## Screening crystals of space group I4/mmm that contain gold for a target maximum zone-centre phonon frequency without LO shift

Which of 8 crystals of space group I4/mmm that contain gold has a maximum zone-centre phonon frequency without LO shift of 166 cm⁻¹, within 6 cm⁻¹? The maximum zone-centre phonon frequency without LO shift is calculated with PBE in GPAW, one candidate at a time.

The mean nearest-neighbour distance of the candidates, from earlier calculations, is as follows.

<table>
<tr><th>candidate</th><th>mean nearest-neighbour distance (Å)</th></tr>
<tr><td>Zr2Au</td><td>3.00</td></tr>
<tr><td>Hf2Au</td><td>2.99</td></tr>
<tr><td>YAu2P2</td><td>2.63</td></tr>
<tr><td>MnAu2</td><td>2.79</td></tr>
<tr><td>BeAu2</td><td>2.54</td></tr>
<tr><td>BaAu2Se2</td><td>2.94</td></tr>
<tr><td>AlAu2</td><td>2.72</td></tr>
<tr><td>Cs2InAuBr6</td><td>2.88</td></tr>
</table>

In crystals of space group I4/mmm that contain gold, as earlier results show, the maximum zone-centre phonon frequency without LO shift is mostly lower where the mean nearest-neighbour distance is larger. This points to which candidate to take.

The search starts with MnAu2, which gives 175 cm⁻¹. The value exceeds the target, which points to a crystal with a larger mean nearest-neighbour distance. Cs2InAuBr6 has 2.88 Å, and its calculation gives 206 cm⁻¹. This runs against the rule of thumb: Cs2InAuBr6 takes us further from the target. Other factors besides the mean nearest-neighbour distance play a part, so the search goes on. Since the value is too high, we choose Hf2Au, whose mean nearest-neighbour distance is larger, at 2.99 Å. Its result is 164 cm⁻¹. No further crystals need to be checked, since this one is within the tolerance of the target.